The biaxial strain in the (0001) plane is adjusted until the Fermi velocity of ZrTe2 (CdI2 type) lies within 0.030 ×10⁵ m/s of 4.944 ×10⁵ m/s. Each run uses LDA (VWN) as implemented in FLEUR. The geometries used here come from an earlier relaxation with PBE+D3(BJ). Each calculation must use one of the settings -0.75, 0, +0.75 and +1.5 %. Settings outside this list are not available.

The initial setting is 0 %. It gives 5.347 ×10⁵ m/s. The value exceeds the target. A second setting, +0.75 %, is tried to see how the result responds. It gives 5.150 ×10⁵ m/s. Drawing a straight line through the last two points places the target near +1.53 %. At +1.5 %, the nearest setting, the result is 4.948 ×10⁵ m/s. With this result, the target of 4.944 ×10⁵ m/s is met within the tolerance. The search is complete.

The table below lists every run described above, in the order in which it was made.

\begin{tabular}{lr}
\hline
strain (\%) & mean Fermi velocity (×10⁵ m/s) \\
\hline
0 & 5.347 \\
0.75 & 5.150 \\
1.5 & 4.948 \\
\hline
\end{tabular}